This section determines the biaxial strain in the (10-10) plane at which the volume per atom of MgCd2S3 (P6_3mc) equals 25.30 Å³ to within 0.04 Å³, using PBE calculations in VASP. Within the present scheme, calculations are possible exclusively at -1, 0, +1 and +2 %.

The first run, at 0 %, gives 25.07 Å³. The current value is too low. It is known that stretching a crystal usually gives it more volume. The search therefore moves to +1 %, which yields 25.31 Å³. This value meets the target of 25.30 Å³ within the tolerance, and no further run is needed.